This search uses PW91 in SIESTA 5.4.2 to find out at which strain along [001] under uniaxial stress the volume per atom of Ba2LuCu3O6 (P4/mmm) comes to 15.258 Å³, within 0.010 Å³. For this, the options are 0, +0.8, +1.6 and +2.4 %, with nothing outside that list.

At 0 %, the first result is 15.073 Å³. The value so far is too low. Since stretching a crystal usually gives it more volume, the next run uses +1.6 %, which gives 15.253 Å³. Close enough to 15.258 Å³, so no further runs are needed.